Out of 14 films that contain aluminium, we want the one with a band gap of 3.760 eV, within 0.100 eV. Candidates are calculated in turn with PBE, using VASP 6.6.1. We already have the mean nearest-neighbour distance for all candidates from earlier calculations. Here they are.

```
candidate            crystal structure                    film  mean nearest-neighbour distance (Å)
Al2AgPd(110)                   Heusler                   8.9 Å                               2.6482
AlNi(001)                         Pmmn                  10.2 Å                               2.4439
AlInBiSb(11-20)                    R3m                   4.6 Å                               2.7353
Al3InCu2(110)                     Fmm2                   8.7 Å                               2.5526
Al3As2P(11-20)                    P3m1                   6.0 Å                               2.4094
AlFeCo2(110)                    P4/mmm                   8.1 Å                               2.4095
Y3Al2(100)                    P4_2/mnm                   8.2 Å                               2.9853
MgAl2(100)                        Cmcm                   4.2 Å                               2.8794
Al2Ga2AsP3(11-20)                  R3m                   7.9 Å                               2.3672
AlGa2In3N6(10-10)                 P31m                   5.1 Å                               1.9453
AlInO3(11-20)                      R3c                  10.4 Å                               1.9241
Sc2Al5Ga3N10(11-20)                  –  8 Å, Sc at the surface                               1.8940
TaAlO4(001)                       C2/m                  18.6 Å                               1.8796
La2ScAlO6(11-20)                   R-3                   8.4 Å                               2.0111
```

We can use what is known for films that contain aluminium. In earlier results, those with a larger mean nearest-neighbour distance mostly had a smaller band gap, so that is how we pick.

Starting with La2ScAlO6(11-20), we get 3.655 eV.

Since that is too low, we choose AlGa2In3N6(10-10), with a smaller mean nearest-neighbour distance of 1.9453 Å, and obtain 0.571 eV.

AlGa2In3N6(10-10) went the wrong way despite its mean nearest-neighbour distance. So mean nearest-neighbour distance alone does not decide it, and the search goes on. Since that is too low, we choose Sc2Al5Ga3N10(11-20), with a smaller mean nearest-neighbour distance of 1.8940 Å, and obtain 2.221 eV.

The result falls short, so we pick TaAlO4(001), whose mean nearest-neighbour distance is smaller at 1.8796 Å. We get 3.757 eV.

That matches the target 3.760 eV within the tolerance, so this is the crystal we wanted.